This search fixes the pressure for which Cu5AuSn6 (P-3m1) reaches a mean nearest-neighbour distance of 2.59 Å, give or take 0.01 Å. Calculations: PBEsol, SIESTA. We can run the calculations only at 0, 2, 4 and 8 GPa.

The run at 0 GPa gives 2.61 Å. The current value is too high. Because pressure usually brings the atoms closer together, the search continues with 2 GPa and gets 2.59 Å. That is within the tolerance. The search takes two runs in total.